Which of 8 crystals that contain cadmium has a band gap of 0.608 eV, within 0.040 eV? To find out, the band gap was calculated for one candidate after another with WC in FLEUR. Before these calculations, the structures were relaxed using a different method, PBE.

The mean atomic mass of each candidate is already known and is listed in the table below.

| candidate | mean atomic mass (u) |
|---|---|
| In2CdTe2Se2 (C2) | 108 |
| Cd4Te3Se (P3m1) | 114 |
| CaCdF4 (P4/mmm) | 38 |
| CaZnCd (Ima2) | 73 |
| La2CdSn (Amm2) | 127 |
| CdHg2Te3 (P3m1) | 149 |
| ZnCd3SeS3 (P3m1) | 72 |
| TaCdO3 (cubic perovskite) | 68 |

In earlier results for crystals that contain cadmium, the mean atomic mass and the band gap mostly move in opposite directions, with a higher mean atomic mass going with a smaller band gap, and this guided the choice. First, La2CdSn was calculated, and the result is 0.000 eV. The value is below the target, so the next candidate has a lower mean atomic mass. This is In2CdTe2Se2 (108 u), which gives 0.619 eV. This is within the tolerance, so this crystal is the one that was being looked for.